The task is to find a crystal among 13 crystals that contain silicon whose shear modulus is 71.1 GPa. A deviation of 4.0 GPa is allowed. We calculate one candidate after another with PET-OMAD-S in UPET.

Earlier calculations give the formation energy of every candidate. These values are listed below.

```json
[
  {"candidate": "Cd2SiGeAsP3", "structure": "P1", "formation energy (eV/atom)": -0.13},
  {"candidate": "Ta3Al2Si2C3", "structure": "R3m", "formation energy (eV/atom)": -0.35},
  {"candidate": "LaYRu4Si4", "structure": "Cmmm", "formation energy (eV/atom)": -0.89},
  {"candidate": "SiGe2Pb", "structure": "P-4m2", "formation energy (eV/atom)": 0.21},
  {"candidate": "HfTa2Si6", "structure": "C222", "formation energy (eV/atom)": -0.58},
  {"candidate": "ScVSiGe", "structure": "Pmc2_1", "formation energy (eV/atom)": -0.52},
  {"candidate": "Si5Ge", "structure": "C2/m", "formation energy (eV/atom)": 0.01},
  {"candidate": "ScNbSiGeTe8", "structure": "Cm", "formation energy (eV/atom)": -0.38},
  {"candidate": "Si8Sn3C", "structure": "Cm", "formation energy (eV/atom)": 0.15},
  {"candidate": "Si3Ge3N8", "structure": "R3", "formation energy (eV/atom)": -0.65},
  {"candidate": "SiSn8C", "structure": "Imm2", "formation energy (eV/atom)": 0.36},
  {"candidate": "SrCa3Si8", "structure": "C222", "formation energy (eV/atom)": -0.43},
  {"candidate": "Zr3HfSi8", "structure": "Cm", "formation energy (eV/atom)": -0.74}
]
```

We know something about crystals that contain silicon from earlier results. When their formation energy rises, their shear modulus mostly falls. So a candidate with a higher formation energy likely has a lower shear modulus.

The first calculation is for Si3Ge3N8. It gives 115.8 GPa. The result is above the target. The next candidate should have a higher formation energy. We take Si5Ge, whose formation energy is 0.01 eV/atom. It gives 48.5 GPa. Draw a straight line through the last two points. It meets the target at a formation energy of about −0.21 eV/atom. We take Cd2SiGeAsP3, with −0.13 eV/atom, which gives 33.8 GPa. The value for Cd2SiGeAsP3 is further from the target than before. The formation energy alone does not decide the outcome. We keep searching. We are below the target. Next is ScVSiGe, with a lower formation energy of −0.52 eV/atom. Its result is 74.1 GPa. This crystal meets the tolerance. The search ends after four runs.